### Screening of crystals that contain rubidium for a given minimum direct gap

Candidates are taken from 9 crystals that contain rubidium and calculated one by one with Elk 10.4.9 at the PBEsol level, until one has a minimum direct gap within 0.1 eV of 2.0 eV. Before the property calculations, each structure was relaxed with PBE. Known values of mean atomic mass for all candidates:

<table>
<tr><th>candidate</th><th>structure</th><th>mean atomic mass (u)</th></tr>
<tr><td>RbF</td><td>rock salt</td><td>52.2</td></tr>
<tr><td>CsRbAu2</td><td>Heusler</td><td>153.1</td></tr>
<tr><td>RbNbO3</td><td>P4mm</td><td>45.3</td></tr>
<tr><td>Rb2S</td><td>antifluorite</td><td>67.7</td></tr>
<tr><td>Rb3BrCl2</td><td>P-6m2</td><td>67.9</td></tr>
<tr><td>RbBr</td><td>rock salt</td><td>82.7</td></tr>
<tr><td>Rb2ZrCl6</td><td>Fm-3m</td><td>52.8</td></tr>
<tr><td>RbCl</td><td>rock salt</td><td>60.5</td></tr>
<tr><td>Rb2Se</td><td>antifluorite</td><td>83.3</td></tr>
</table>

The choice of the next candidate follows a trend seen in earlier results for crystals that contain rubidium: a higher mean atomic mass mostly comes with a smaller minimum direct gap.

First calculated: Rb3BrCl2, with a minimum direct gap of 4.1 eV. The value is too high. CsRbAu2, whose mean atomic mass is higher at 153.1 u, is calculated next and gives 1.8 eV. Since the value is below the target, Rb2Se is chosen for its lower mean atomic mass (83.3 u). Result: 2.0 eV. This is the crystal being searched for, and the search ends.